Our question concerns SnO2 (rutile): which biaxial strain in the (001) plane yields a minimum direct gap of 0.65 eV within 0.01 eV? We proceed by running PBEsol calculations in VASP 6.6.1. Since calculations could be done at 0, +1, +2 and +3 % only, the question must be answered among these values.

The first run, at 0 %, gives 0.88 eV.
Starting from the end of the range gave a value that was too high. That leaves settings on one side only. With +2 % the result is 0.72 eV.
The linear estimate from the last two runs is about +2.9 %. The nearest setting we can use is +3 %, giving 0.65 eV.
That is close enough to 0.65 eV, and the search stops after three runs.